We sought which of 9 crystals of three elements has a band gap of 1.523 eV, within 0.020 eV, calculating the band gap one candidate at a time with G0W0@PBE in VASP. Structural relaxation preceded these calculations and was done with PBE+D3(BJ).

The following table lists the mean atomic mass, already known, for each of the candidates.

| candidate | structure | mean atomic mass (u) |
|---|---|---|
| Hf3Se2S4 | P3m1 | 91 |
| LaAlTe3 | P3m1 | 110 |
| LaGaTe3 | P3m1 | 118 |
| LaInTe3 | P3m1 | 127 |
| YScCl6 | R3 | 43 |
| GaIn3Se4 | P1 | 91 |
| GaIn3S4 | P3m1 | 68 |
| AlBP2 | P-6m2 | 25 |
| WMo3S8 | Pmm2 | 61 |

The choice among the candidates is guided by earlier results for crystals of three elements, in which a higher mean atomic mass mostly came with a smaller band gap.

The search starts with LaInTe3, which yields a band gap of 0.967 eV.

Since the result falls short of the target, we moved to a lower mean atomic mass and calculated LaGaTe3 (118 u), obtaining 0.576 eV.

The result for LaGaTe3 runs counter to the rule of thumb and lies further from the target, so the mean atomic mass does not settle the matter by itself. As the result is too low, Hf3Se2S4 was taken next because of its lower mean atomic mass, 91 u, and it gives 1.240 eV.

On a linear estimate, the target should be met at a mean atomic mass near 79 u. GaIn3S4, with a mean atomic mass of 68 u, is the nearest of the remaining crystals and gives 1.522 eV.

The search therefore ends with this crystal, which is the one that was sought.